## BaLa3Sb3S (P-6m2): reaching a target mean nearest-neighbour distance by varying the pressure

The task is to find the pressure at which BaLa3Sb3S (P-6m2) has a mean nearest-neighbour distance of 3.06 Å. A deviation of 0.01 Å is allowed. Each run uses PET-OMat-S in UPET. Settings in between cannot be run. The allowed settings are 0, 1.5, 3 and 6 GPa.

We begin with 1.5 GPa. This gives 3.02 Å. So far the result is too low. Since pressure usually brings the atoms closer together, we move to 0 GPa. The result is 3.06 Å. This result matches 3.06 Å within the tolerance. So the search is complete.